# Screening films with (11-20) faces for a target density of states near the Fermi level

This search looks for a crystal with a density of states near the Fermi level of 0.34 states/eV per atom, within 0.03 states/eV per atom, among 13 films with (11-20) faces. The density of states near the Fermi level is calculated with PBEsol in GPAW 26.7.0, one candidate at a time.

Earlier calculations give the mean nearest-neighbour distance for every candidate. They are listed below.

| candidate | crystal structure | film | mean nearest-neighbour distance (Å) |
|---|---|---|---|
| Ge5C(11-20) | P3m1 | 5.7 Å | 2.21 |
| CoCu(11-20) | R-3m | 6.2 Å | 2.38 |
| ScB2(11-20) | P6/mmm | 7.8 Å | 1.96 |
| Ti2Ga(11-20) | P6_3/mmc | 9.0 Å | 2.62 |
| TaSiC2(11-20) | R3m | 4.8 Å | 1.89 |
| NiAs(11-20) | – | 7 Å, Ni at the surface | 2.33 |
| ZnGeAs2(11-20) | R3m | 6.0 Å | 2.40 |
| FeNiAs2(11-20) | – | 7 Å, Fe at the surface | 2.35 |
| AlNi(11-20) | R-3m | 4.1 Å | 2.44 |
| LiMoC2(11-20) | R-3m | 6.1 Å | 1.98 |
| CrFeTeSe(11-20) | P3m1 | 7.7 Å | 2.43 |
| TaSi3C4(11-20) | P3m1 | 7.8 Å | 1.87 |
| CoCuSi4(11-20) | R-3m | 3.9 Å | 2.31 |

Earlier results for films with (11-20) faces show that those with a larger mean nearest-neighbour distance mostly have a higher density of states near the Fermi level. This guides the choice of candidates.

FeNiAs2(11-20) is calculated first. It gives 0.75 states/eV per atom.

The value exceeds the target. A crystal with a smaller mean nearest-neighbour distance is chosen next: LiMoC2(11-20), at 1.98 Å. It gives 0.29 states/eV per atom.

This result is too low. The next candidate therefore has a larger mean nearest-neighbour distance. It is Ge5C(11-20), with a mean nearest-neighbour distance of 2.21 Å. Its result is 0.36 states/eV per atom.

This crystal is the one that was looked for. The search ends here.